Sought here is the share of Al replaced by Ga at which AlH3 (Fd-3m) attains a volume per atom of 12.18 Å³, within 0.05 Å³, as calculated with r2SCAN in GPAW 26.7.0. At present, runs can be set up at 0, 25, 50, 75 and 100 % only.

At 50 %, the first run gives 11.94 Å³. Too low so far. A single run cannot show the direction, so the next run is at 25 %, which gives 11.67 Å³. From a linear estimate through the last two runs, the target lies at about 72 %. The closest setting, 75 %, gives 12.19 Å³. This lies within the tolerance, and the search ends here.